The question here is at which biaxial strain in the (0001) plane the volume per atom of MnCdO2 (R-3m) reaches 12.35 Å³, within 0.03 Å³, and we answer it with PBE calculations in GPAW. Keep in mind, though, that runs are possible at -2.4, -1.2, 0, +1.2 and +2.4 % and nowhere in between.

Our opening run at +2.4 % yields 12.63 Å³. The value so far is too high, and since stretching a crystal usually gives it more volume, the next setting to try is 0 %, which gives 12.35 Å³. That result is within the tolerance, and the search ends.